# Finding the biaxial strain in the (001) plane at which SiGe (Iba2) reaches a target mean nearest-neighbour distance

We want the biaxial strain in the (001) plane at which SiGe (Iba2) has a mean nearest-neighbour distance of 2.416 Å. A tolerance of 0.001 Å is allowed. The runs use PBEsol in GPAW 26.7.0. The setting is limited to a fixed set. It can take 0, +1.2, +2.4 and +3.6 %, and nothing in between.

The first run is at 0 %. It gives 2.386 Å. We try +1.2 % next, because the value is too low and stretching a crystal usually moves its atoms apart. The run gives 2.397 Å.

From the last two runs, a linear estimate gives about +3.3 %. The closest setting we can use is +3.6 %. This gives 2.415 Å. The tolerance is met, and no further run is needed.